The aim was to find the isotropic strain at which the energy above the undeformed crystal of MoTe2 (P6_3/mmc) reached 32 meV/atom within 2 meV/atom. This was determined from PBEsol calculations in the unnamed plane-wave code. The grid of settings comprised +0.6, +1.2, +1.8, +2.4 and +3 % only.

A first calculation was made at +0.6 % and gave 1 meV/atom. The run so far had given a value that was too low. The next setting, +1.2 %, was taken on the side indicated because the energy rises as the crystal is deformed further. It yielded 6 meV/atom. Proceeding further in the same direction, to +1.8 %, gave 12 meV/atom. The target had not yet been reached, although the last step went the right way, so the next run was made at +2.4 %, with the result 21 meV/atom. Since the previous step was in the correct direction but too small, a run at +3 %, further along, was carried out. It yielded 32 meV/atom. This was within the tolerance, and the search ended.